Calculations with SIESTA 5.4.2 at the RPBE level are employed to determine the biaxial strain in the (001) plane at which the density of states near the Fermi level of ZrHfNi2Si4 (Pm) equals 0.340 states/eV per atom within 0.005 states/eV per atom. Structural relaxation preceded the calculations and was performed with LDA. It should be kept in mind that the available settings are limited to -3, -1.5, 0, +1.5 and +3 %.

The search begins at 0 %, where the result is 0.271 states/eV per atom. Being too low, the value calls for a second run to find the direction, and at +1.5 % this yields 0.303 states/eV per atom. Drawing a straight line through the last two points suggests roughly +3.2 %, so the run is made at the nearest setting, +3 %, which yields 0.340 states/eV per atom. This lies within the tolerance, and the search ended there.